Using PET-OMat-S in UPET 0.3.1, we calculate the density of 10 crystals that contain lithium one at a time until one reaches 2.2 g/cm³, within 0.2 g/cm³.

Our starting point is the mean atomic mass of each candidate, listed below.

| candidate | structure | mean atomic mass (u) |
|---|---|---|
| NaLiIn2Te2 | P-3m1 | 86 |
| LiBiS2 | R-3m | 70 |
| LiCrO2 | R-3m | 23 |
| LiF | wurtzite | 13 |
| LiAlSn2P4 | I-4 | 49 |
| Li2ZrF6 | P-31m | 24 |
| LiPdPt3 | R3m | 140 |
| Cs2LiSbBr6 | Amm2 | 87 |
| Li8TaO6 | R-3 | 22 |
| LiTa2AgTe6 | C2/m | 124 |

Earlier results on crystals that contain lithium point to a trend: where the mean atomic mass is higher, the density is mostly higher. This trend guides the choice.

For NaLiIn2Te2, our first candidate, the density is 4.8 g/cm³. We need a lower value, so we choose LiAlSn2P4, with a lower mean atomic mass of 49 u. Its result is 3.5 g/cm³. That is too high, so we turn to a crystal with a lower mean atomic mass: Li2ZrF6, with 24 u. It gives 3.5 g/cm³. Too high. A lower mean atomic mass should help, so we try Li8TaO6 (22 u) and get 4.2 g/cm³. Li8TaO6 goes the wrong way. The rule of thumb fails here, and other factors besides the mean atomic mass matter. Since the value lies above the target, we move to a lower mean atomic mass and take LiF, at 13 u. It yields 2.1 g/cm³. The result lies within the tolerance of the target, which makes this the crystal we seek.